**Finding a crystal with a chosen defect formation energy among point defects in crystals that contain oxygen**

We have 15 point defects in crystals that contain oxygen and want one whose defect formation energy is 10.3 eV, give or take 0.6 eV. We calculate the defect formation energy for one candidate after another with MACE-MPA-0 in MACE 0.3.16. Earlier calculations already give the outward shift of the neighbours of each candidate, so we list them here.

| candidate | crystal structure | defect | mean outward shift of neighbours (Å) |
|---|---|---|---|
| LiHO | – | Li vacancy, sheet, cell of 23 atoms | 0.136 |
| Al3InO6 | R3 | Al-on-In antisite, cell of 40 atoms | -0.166 |
| Sr2HfTiO6 | I4/m | O vacancy (4-fold site), cell of 29 atoms | 0.050 |
| Bi2SeO2 | I4/mmm | O vacancy, cell of 24 atoms | 0.226 |
| GeSn3O8 | Pmmm | O vacancy (site 1 of 4), cell of 23 atoms | -0.028 |
| La2ReO5 | P4/n | O vacancy (site 3 of 4), cell of 31 atoms | 0.189 |
| RbNbO3 | Amm2 | Rb vacancy, cell of 29 atoms | 0.007 |
| Ba2TaBiO6 | R-3 | Bi vacancy, cell of 39 atoms | 0.085 |
| Mg3ZnO4 | Pm-3m | Mg vacancy, cell of 31 atoms | 0.115 |
| Ba2CuHgO4 | P4/mmm | O vacancy (5-fold site), cell of 31 atoms | -0.085 |
| Mg3CdO4 | Pm | Cd vacancy, cell of 31 atoms | 0.112 |
| Zr3HfO8 | Pmm2 | Zr vacancy (site 1 of 2), cell of 23 atoms | 0.296 |
| MgAl4CuO8 | F-43m | Al vacancy, cell of 27 atoms | 0.202 |
| ZrHfNb2O8 | P422 | Hf-on-Nb antisite, cell of 24 atoms | 0.090 |
| KNbO3 | Amm2 | O vacancy (site 2 of 2), −1% biaxial strain in the (100) plane, cell of 29 atoms | 0.103 |

Here the outward shift of the neighbours helps us. For point defects in crystals that contain oxygen, earlier results show that a larger outward shift of the neighbours mostly means a higher defect formation energy, so we pick candidates accordingly.

First up is the Al-on-In antisite in Al3InO6. It comes out at -3.4 eV. Since we're below the target, we try the Al vacancy in MgAl4CuO8, with its larger outward shift of the neighbours of 0.202 Å. It gives 10.7 eV. That matches what we want, so this crystal is our answer.